**Screening films that contain sulfur for a wanted value of the electron affinity**

Target: an electron affinity of 4.847 eV, within 0.100 eV, among 10 films that contain sulfur. Method: RPBE in GPAW, one candidate per run. The geometries come from a prior relaxation with PBE, a method other than the one used for the properties. Before the search starts, the band gap of the candidates is already available from earlier calculations. The values are collected here.

| candidate | crystal structure | film | band gap (eV) |
|---|---|---|---|
| InCuSeS(11-20) | R3m | 8.0 Å | 0.36 |
| BeS(110) | zinc blende | 15.5 Å | 4.36 |
| Zn2CdS3(100) | I-4m2 | 5.9 Å | 2.10 |
| ZnS(110) | zinc blende | 3.8 Å | 3.15 |
| Zn2SeS(11-20) | P3m1 | 5.9 Å | 2.55 |
| PtS(101) | P4_2/mmc | 12.2 Å | 0.49 |
| Ge3TeSeS(010) | Cm | 4.0 Å | 1.12 |
| Ti2SO3(100) | – | 9 Å, S at the surface | 0.23 |
| Pb2SeS(11-20) | R-3m | 8.6 Å | 1.37 |
| Cs3Na6B3S2O7(100) | – | 9 Å, S at the surface | 1.67 |

For films that contain sulfur, earlier results suggest that the band gap and the electron affinity mostly move in opposite directions. Candidates with a larger band gap are therefore expected to have a smaller electron affinity.

BeS(110) is calculated first, and its electron affinity is 2.013 eV. The result lies below the target, which points to a smaller band gap. The next candidate is Pb2SeS(11-20), with 1.37 eV, and it gives 3.288 eV. The value is too low, so the search turns to a smaller band gap: Ti2SO3(100), at 0.23 eV, gives 5.971 eV. A linear estimate from the last two results places the target near a band gap of 0.71 eV. The closest remaining candidate is PtS(101), with 0.49 eV, which yields 4.821 eV. With this the search is complete. This crystal meets the target of 4.847 eV within the tolerance.